# Matching a required volume per atom within crystals of space group R-3m

The task is to find, among 11 crystals of space group R-3m, one whose volume per atom is 11.804 Å³ within 0.500 Å³. The volume per atom comes from PBE calculations in the unnamed code, run for one candidate at a time.

The table below gives the known mean atomic mass of each candidate.

```
candidate   mean atomic mass (u)
LaTaP2Cl2                     75
Bi                           209
Zn2Cd3O5                      55
CdAg4Sb2                     112
ScTaP2Cl2                     60
Ag4PbSb2                     126
LiIn2Ag2                      90
MgZn3Sn2O8                    42
Co3RuSi8                      42
LaTaP2Br2                     90
LaTaP2F2                      70
```

For crystals of space group R-3m, earlier results link a higher mean atomic mass to a larger volume per atom in most cases. This is used to pick the next candidate.

The first candidate is Ag4PbSb2, with a volume per atom of 23.604 Å³. That is too high, so the next pick has a lower mean atomic mass: MgZn3Sn2O8, with 42 u. It gives 11.907 Å³. That is within the tolerance, so this crystal is the one being looked for.